Finding the pressure that sets the density of AlB5PN5 (P3m1)

Question: at which pressure does the density of AlB5PN5 (P3m1) reach 2.962 g/cm³, within 0.020 g/cm³? We answer this with PBE+D3(BJ) calculations in VASP. Only the settings 0, 2, 4, 6 and 8 GPa are available for runs.

We start at 0 GPa. The result is 2.540 g/cm³. The search stands at a value that is too low. It is known that pressure raises the density. Following that, the next setting is 4 GPa. It gives 2.773 g/cm³. A straight line through the last two points hits the target near 7.2 GPa. Running at 8 GPa, the closest setting, gives 3.031 g/cm³. A linear estimate from the last two points puts the target near 6.9 GPa. We run 6 GPa, the closest setting. It gives 2.960 g/cm³. That is close enough to 2.962 g/cm³. We stop after four runs.